Calculations with EAM in LAMMPS are used to find the strain along [100] under uniaxial stress at which Fe3Ni4Pt (Pmmm) has a mean nearest-neighbour distance of 2.4880 Å, within 0.0007 Å. Runs are restricted to -1, -0.5, 0, +0.5 and +1 %.

The first run, at 0 %, gives 2.4923 Å.

Because stretching a crystal usually moves its atoms apart, and the value so far is too high, the search was moved to −0.5 %. A value of 2.4878 Å was found.

The tolerance is met, and the search is concluded after two runs.